Search over biaxial strain in the (110) plane for a target density of AlN (zinc blende)

The density of AlN (zinc blende) was to be brought to 3.17 g/cm³, within 0.01 g/cm³, by choice of the biaxial strain in the (110) plane. The runs used PET-OMAD-S in UPET. No runs were possible between or beyond the listed settings, which were -1.6, -0.8, 0, +0.8 and +1.6 %.

The first run, at 0 %, gave 3.24 g/cm³. The value so far was too high. Since stretching a crystal usually lowers its density, the next run used +0.8 %, which gave 3.20 g/cm³.

A linear estimate from the last two runs put the target at about +1.40 %. The run was made at +1.6 %, the nearest available, and gave 3.17 g/cm³. That met the target of 3.17 g/cm³ within the tolerance, so the search stopped.